At which biaxial strain in the (0001) plane does the density of CaMg2As2 (P-3m1) come to 3.49 g/cm³, within 0.01 g/cm³? We answer this with calculations using PBEsol in VASP. The setup permits runs at -0.8, 0, +0.8 and +1.6 %. No intermediate or further settings enter the calculation.

The first run, at 0 %, gives 3.45 g/cm³. So far the value is too low. We know that stretching a crystal usually lowers its density. The next run therefore uses −0.8 % and returns 3.49 g/cm³. The result meets the target of 3.49 g/cm³ within the tolerance, so the search stops here.